Solution: choosing the biaxial strain in the (110) plane that gives Si (diamond) its wanted minimum optical phonon frequency

For Si (diamond), find the biaxial strain in the (110) plane at which the minimum optical phonon frequency comes to 524.00 cm⁻¹ within 1.00 cm⁻¹. Each run is a calculation with PBEsol in SIESTA 5.4.2. At settings other than -1.6, -0.8, +0.8 and +1.6 %, no runs are possible.

Run one is made at -0.8 % and gives 520.44 cm⁻¹. That is too low, and one run alone does not show which way to go, so a second run is made at +1.6 %. It gives 499.38 cm⁻¹. Turning around after the wrong step, the run at -1.6 % gives 523.95 cm⁻¹. Here the result meets the target of 524.00 cm⁻¹ within the tolerance, and the search is finished.